## Search for the shear strain between [11-20] and [1-100] that gives BN (P6_3/mmc) the wanted minimum direct gap

The aim is to find the shear strain between [11-20] and [1-100] at which BN (P6_3/mmc) has a minimum direct gap of 4.30 eV (within 0.01 eV), using LDA calculations carried out with GPAW. The geometries used here come from an earlier relaxation with r2SCAN+rVV10. At 0, +2.25, +4.5 and +6.75 %, and at no other setting, runs could be performed.

The search begins at 0 %, where the result is 4.42 eV. The first run was made at one end of the available range, and its result was too high. Only settings on one side of it therefore remain, and the next run uses +2.25 %, which gives 4.35 eV.

Joining the last two runs by a straight line gives an estimate of about +3.9 %, and the closest setting that can be used, +4.5 %, gives 4.30 eV. The result meets the target of 4.30 eV within the tolerance, which ends the search.